This part searches for a value of the biaxial strain in the (001) plane that brings the mean nearest-neighbour distance of Mg2CdHgTe4 (Cm) to 2.8038 Å. Results within 0.0010 Å count as a match. The method is PBEsol, and the program is Quantum ESPRESSO 7.5. Results can be computed for -1.5, -0.75, 0, +0.75 and +1.5 %, but not for any other setting.

At 0 %, the first run gives 2.7930 Å. So far the result is too low. Since stretching a crystal usually moves its atoms apart, the next setting should be +1.5 %. The run with +1.5 % gives 2.8033 Å. The target of 2.8038 Å is met within the tolerance. The search took two runs.